The aim is to find, among 13 crystals that contain bismuth, one with an effective hole mass of 0.84 mₑ ± 0.06 mₑ. Candidates are calculated one by one with PBE+D3(BJ) in VASP 6.6.1. Earlier calculations provide the band gap for all candidates. They are listed here.

| candidate | structure | band gap (eV) |
|---|---|---|
| AlGaBi2O6 | R3 | 2.95 |
| Bi3SbTe3SeS2 | Cm | 0.54 |
| BiSbS2Br2 | Pmn2_1 | 1.70 |
| LiBiBr2Cl2 | Cmmm | 2.63 |
| Bi4Sb4Te6SeS5 | Pm | 0.37 |
| NbBiBr8 | C2/m | 0.40 |
| BiSb3Se5S | Cm | 0.32 |
| Ta2BiPS4O4 | Cm | 2.14 |
| BiSb3Br4O4 | I4mm | 1.56 |
| BiSbSe2I2 | Pmn2_1 | 1.35 |
| NaBiAsBr | R3m | 0.84 |
| Bi2SeO5 | Aem2 | 2.81 |
| BiSbSe2S | R3m | 0.38 |

In earlier results for crystals that contain bismuth, band gap and effective hole mass mostly rise together. We pick candidates with this in mind. The first candidate is BiSbSe2S. Its effective hole mass comes out at 0.44 mₑ. To bring the value up, a crystal with a larger band gap is chosen. This is BiSbSe2I2 (1.35 eV), which gives 0.70 mₑ. A straight line through the last two results puts the target at a band gap of about 1.87 eV. Of those left, BiSbS2Br2 is nearest, with 1.70 eV. It gives 0.88 mₑ. This meets the target of 0.84 mₑ. The search ends here.